For Mg8TeSe3S4 (P3m1), the biaxial strain in the (0001) plane is sought that gives a band gap of 2.054 eV to within 0.006 eV. Each setting is evaluated with HSE06@PBE in GPAW. The geometries come from an earlier relaxation with PBE. Because the runs were restricted to 0, +0.75, +1.5 and +2.25 %, intermediate settings are not considered here.

The first run, at 0 %, gives 2.011 eV. Because the opening run at the extreme end of the range already produced a value below the target, the search could move in one direction only. At +0.75 % the result was 2.056 eV. The result is close enough to the target value of 2.054 eV, so the search ends after two runs. An interpolation between the calculated points places exactly 2.054 eV at about +0.717 %.